**Tuning the density of GdInPt4 (F-43m) by biaxial strain in the (001) plane**

Looking for the biaxial strain in the (001) plane that gives GdInPt4 (F-43m) a density of 15.424 g/cm³ (within 0.007 g/cm³). Using CHGNet 0.3.0 in the chgnet package. We can compute at -0.75, 0, +0.75 and +1.5 % and at no other settings.

Run 1, at −0.75 %, gives 15.508 g/cm³.

The result is too high. From physics, stretching a crystal usually lowers its density. So the search goes to +0.75 %. It gives 15.420 g/cm³. This meets the target of 15.424 g/cm³. Done after two runs.